Target: a formation energy of -1.11 eV/atom, within 0.08 eV/atom. Candidates: 9 crystals of space group Pc. Each is calculated in turn with r2SCAN, using VASP. The mean nearest-neighbour distance of each candidate is known from earlier calculations and listed below.

| candidate | mean nearest-neighbour distance (Å) |
|---|---|
| NaIn2AgSe4 | 2.6292 |
| ZrSnS4 | 2.5543 |
| ZrWO4 | 2.0505 |
| Li2MnSnS4 | 2.4108 |
| ZrWS4 | 2.4331 |
| LuTaO4 | 1.9581 |
| Li2MgSnSe3S | 2.4654 |
| ZrWSe4 | 2.5619 |
| ZrWTe4 | 2.7616 |

Earlier results for crystals of space group Pc show that those with a larger mean nearest-neighbour distance mostly have a higher formation energy. This guides the choice. The first candidate is ZrWTe4. Its formation energy comes out as -0.22 eV/atom. Since the value is too high, the next candidate has a smaller mean nearest-neighbour distance: ZrSnS4, with 2.5543 Å. Result: -0.99 eV/atom. The value exceeds the target, so the choice moves to a smaller mean nearest-neighbour distance. Li2MgSnSe3S (2.4654 Å) gives -1.15 eV/atom. That is the crystal we were looking for, found after three runs.